Target: a Fermi velocity of 5.571 ×10⁵ m/s within 0.008 ×10⁵ m/s for Nb (bcc). Variable: biaxial strain in the (001) plane. Calculations: PBE, CP2K 2026.2. The crystal structures were relaxed beforehand with r2SCAN. The admissible settings are 0, +0.8, +1.6 and +2.4 %, and no others.

First run, at +1.6 %: 5.482 ×10⁵ m/s. The value is too low. One run does not give the direction, so a second run follows at +0.8 %: 5.569 ×10⁵ m/s. This is close enough to the target, and the search ends here after two runs.